### Films that contain germanium screened for a target ionisation energy

A crystal with an ionisation energy of 4.13 eV (tolerance 0.10 eV) is sought among 11 films that contain germanium. Each candidate is calculated in turn, using PBE in GPAW 26.7.0. Earlier calculations give the mean nearest-neighbour distance of all candidates. They are collected in the following table.

| candidate | crystal structure | film | mean nearest-neighbour distance (Å) |
|---|---|---|---|
| GeSnN2(010) | Ima2 | 3.9 Å | 1.893 |
| Ge2TeS(010) | Cm | 6.0 Å | 2.508 |
| Ba6SiGeI4(010) | Fdd2 | 3.6 Å | 3.266 |
| Mg6SiGeSn(100) | Imm2 | 9.2 Å | 2.742 |
| GeSnO4(010) | Cmmm | 13.3 Å | 1.956 |
| ZnGeN2(100) | Pna2_1 | 11.0 Å | 1.877 |
| Si2GeSnC2(11-20) | P3m1 | 3.5 Å | 1.936 |
| GeO2(001) | P4_32_12 | 7.3 Å | 1.743 |
| ZnGeAsP(11-20) | R3m | 8.0 Å | 2.383 |
| GeTe(11-20) | R3m | 4.2 Å | 2.797 |
| HfPtGe2(100) | Pmn2_1 | 3.9 Å | 2.557 |

In earlier results for films that contain germanium, the ionisation energy is mostly lower where the mean nearest-neighbour distance is larger. This was taken as a guide for the search among films that contain germanium.

Starting with GeO2(001), an ionisation energy of 8.07 eV is obtained. Too high. Next is Mg6SiGeSn(100), whose mean nearest-neighbour distance is larger (2.742 Å). Result: 3.78 eV. The target corresponds, by a straight line through the two latest results, to a mean nearest-neighbour distance of about 2.660 Å. HfPtGe2(100) is closest at 2.557 Å. It gives 4.15 eV. This crystal is the one sought, and the search ends here.